How the volume per atom of Al3CuAg (P2/m) responds to strain along [100] under uniaxial stress

The aim is to find the strain along [100] under uniaxial stress at which the volume per atom of Al3CuAg (P2/m) reaches 16.47 Å³, within 0.01 Å³. Calculations with PET-OMat-S in UPET answer this. Calculations could be carried out at -0.5, 0, +0.5 and +1 % and at no other settings.

We begin at 0 %. The result is 16.52 Å³. The result so far is too high. It is known that stretching a crystal usually gives it more volume. The next run therefore uses −0.5 %. It gives 16.47 Å³. This is close enough to the target value of 16.47 Å³. The search therefore ends.